For Si5SnC6 (P3m1), we searched for the biaxial strain in the (0001) plane that brings the density to 3.88 g/cm³, allowing a deviation of 0.02 g/cm³, using PBE as implemented in VASP. Runs are available at -2.4, -1.2, 0, +1.2 and +2.4 % and at no other settings.

At +1.2 %, the starting point, the result is 3.93 g/cm³. The value so far is too high. Since stretching a crystal usually lowers its density, the next run moved to +2.4 %, which gave 3.85 g/cm³. No available setting meets the tolerance. The target of 3.88 g/cm³ lies between the results for the neighbouring settings +1.2 % and +2.4 %, but neither is close enough. The nearer of the two is +2.4 %, at 3.85 g/cm³, and a straight line between the two results reaches the target at about +2.0 %.